This brief seeks the biaxial strain in the (0001) plane that brings the strain normal to the plane of LiAlO2 (R-3m) to -0.60 % within 0.06 %, using rigid-ion Morse in LAMMPS. The choice of setting is confined to -1, -0.5, +0.5 and +1 %.

First run: 0.31 % at -0.5 %. With the result too high and given that a crystal that is stretched in a plane usually gets thinner across it, the search moves to +0.5 %: -0.29 %. Drawing a straight line through the last two results gives about +1.02 %, so the next run is at +1 %, the nearest setting. It gives -0.59 %. This is within the tolerance, so the search ends.